This search varies the pressure for Mg3Zn2O5 (R-3m). The target is a lattice parameter a of 3.006 Å, give or take 0.002 Å. The calculations use PBE in the unnamed plane-wave code. Runs are possible only at 0, 2, 4 and 8 GPa.

First run: at 8 GPa, the value is 2.984 Å.

The value so far is too low. We know that pressure usually shortens the lattice parameters. This points to 4 GPa as the next setting. It gives 3.006 Å.

This is within the tolerance of the target, 3.006 Å. The search ends here, after two runs.